## Which pressure gives HfSn3O8 (P-42m) the wanted lattice parameter c

This entry searches for the pressure at which HfSn3O8 (P-42m) has a lattice parameter c of 5.2419 Å, within 0.0050 Å. All runs use PBEsol in the unnamed plane-wave code. Runs are available only at 0, 2, 4 and 6 GPa.

Run 1 at 0 GPa gives 5.3321 Å. So far the value is too high. The search moves to 4 GPa because pressure usually shortens the lattice parameters. Result: 5.2693 Å.

A straight line through the two latest runs meets the target at about 5.7 GPa. At 6 GPa, the nearest setting, the run gives 5.2419 Å. That is close enough to 5.2419 Å. Search done after three runs.

Runs, in the order made:

| pressure (GPa) | c (Å) |
|---|---|
| 0 | 5.3321 |
| 4 | 5.2693 |
| 6 | 5.2419 |